# Screening crystals that contain tin by density of states near the Fermi level

Among 10 crystals that contain tin, I want one whose density of states near the Fermi level is 0.274 states/eV per atom, within 0.020 states/eV per atom. I run PW91 in SIESTA 5.4.2, one candidate after another. The structures were relaxed beforehand with PBE.

The mean atomic mass is known in advance for all candidates:

<table>
<tr><th>candidate</th><th>structure</th><th>mean atomic mass (u)</th></tr>
<tr><td>MnGaNiSn</td><td>F-43m</td><td>76</td></tr>
<tr><td>Hf3Ge2SnC2</td><td>P3m1</td><td>103</td></tr>
<tr><td>Ba2TiSnSe6</td><td>Pmm2</td><td>92</td></tr>
<tr><td>Sc2Ni2Sn</td><td>P4/mbm</td><td>65</td></tr>
<tr><td>CdSnBiSb</td><td>R3m</td><td>140</td></tr>
<tr><td>ScMn5Sn2C2</td><td>I4/mmm</td><td>58</td></tr>
<tr><td>Ge2SnPb3C2</td><td>P3m1</td><td>114</td></tr>
<tr><td>Cu2AuSn</td><td>Ama2</td><td>111</td></tr>
<tr><td>Ni3Sn4</td><td>C2/m</td><td>93</td></tr>
<tr><td>MnAlNiSn</td><td>F-43m</td><td>65</td></tr>
</table>

Among crystals that contain tin, a higher mean atomic mass has mostly gone with a lower density of states near the Fermi level in earlier results. This guides my choice.

I start with Ba2TiSnSe6. Its density of states near the Fermi level comes out at 0.297 states/eV per atom. The result is above the target, so the next pick has a higher mean atomic mass. That is Hf3Ge2SnC2, with 103 u, and it gives 0.444 states/eV per atom. The result for Hf3Ge2SnC2 moved away from the target, against the rule of thumb. So the mean atomic mass is not all that counts. I continue. Result too high. Next candidate Ge2SnPb3C2, mean atomic mass 114 u, higher than before. Result 0.224 states/eV per atom. Linear estimate: the target lies near a mean atomic mass of 112 u. The closest remaining candidate is Cu2AuSn (111 u), which gives 0.277 states/eV per atom. This crystal meets the target. Done after four runs.